The aim was a change in volume per atom of -24.97 % for Se (R-3), within 0.70 %, by adjusting the pressure. All runs were HSE06+D3 calculations in VASP. Bear in mind that the only settings available for runs are 2, 4, 6 and 8 GPa.

I started at 4 GPa, which gave -21.39 %. Too high, then, though from one point there's no telling which way to go. I therefore did a second run at 6 GPa, which came out at -25.46 %.

That falls within the tolerance, so no further runs were needed. Interpolating between the runs, exactly -24.97 % would be reached at about 5.76 GPa.